There are 10 candidates, all point defects in crystals that contain nitrogen. The goal is a defect formation energy of 2.468 eV, with a tolerance of 0.200 eV. Calculations use PET-MAD-S 1.6 in UPET, one crystal at a time. Each candidate has an outward shift of the neighbours from earlier calculations. These are listed below.

```
candidate   crystal structure                                              defect  mean outward shift of neighbours (Å)
Nb3MoCN2                 I4mm          Nb vacancy (5-fold site), cell of 34 atoms                                -0.004
Al2GaInN4               P-42m                 Al-on-In antisite, cell of 32 atoms                                -0.192
AlGaPN                   Pmm2                         P vacancy, cell of 31 atoms                                -0.239
ZrHf2Ti2N5               C2/m                 Hf-on-Ti antisite, cell of 30 atoms                                 0.021
Ge2SiN4                  Imma                 Ge-on-Si antisite, cell of 28 atoms                                 0.065
ZrTi4N5                  C2/m          Ti vacancy (site 1 of 2), cell of 29 atoms                                 0.079
HfNb2CN2                P-3m1                        Nb vacancy, cell of 23 atoms                                 0.030
Ga2AsN                  P-4m2                         N vacancy, cell of 31 atoms                                -0.028
Nb5C2N3                 P-6m2                   N-on-C antisite, cell of 40 atoms                                 0.009
TaW2N3                  P-6m2  N vacancy (next to 3 Ta and 3 W), cell of 23 atoms                                 0.001
```

The choice is guided by earlier results for point defects in crystals that contain nitrogen. There, a larger outward shift of the neighbours usually means a higher defect formation energy. The first candidate is the N vacancy in TaW2N3. Its defect formation energy comes out at 1.369 eV. The result falls short of the target. So the search moves to a larger outward shift of the neighbours, picking the Ti vacancy in ZrTi4N5 (0.079 Å). The result is 3.091 eV. By a linear estimate, the target lies near an outward shift of the neighbours of 0.051 Å. The next candidate is the Ge-on-Si antisite in Ge2SiN4 (0.065 Å), the closest left. It gives 2.595 eV. This is the crystal sought. The search ends.